### Determination of the share of Se replaced by S that gives PbSe (rock salt) the required lattice parameter a

The share of Se replaced by S is varied until the lattice parameter a of PbSe (rock salt) equals 5.940 Å to within 0.010 Å. Each run is a calculation with LDA in GPAW 26.7.0. Runs can be carried out at 0, 25, 50, 75 and 100 % only.

A first calculation is carried out at 25 %. It gives 5.986 Å. The result lies above the target. To establish which way the value moves, a further run is made at 50 %. It yields 5.937 Å. The deviation from 5.940 Å is within the tolerance. The search is therefore complete after two runs.